To find the biaxial strain in the (010) plane at which NbWMoS6 (Cm) attains a density of 6.29 g/cm³, within 0.03 g/cm³, we performed a series of PBE+D3(BJ) calculations with VASP. Since runs are possible only at -3, -1.5, 0, +1.5 and +3 %, the answer is restricted to these values.

An initial calculation at -1.5 % yields 6.11 g/cm³. It is known that stretching a crystal usually lowers its density. As the current result was too low, this pointed to -3 % as the next setting, and the run there gave 6.27 g/cm³. The result is thus within the tolerance, and the search concluded after two runs in total.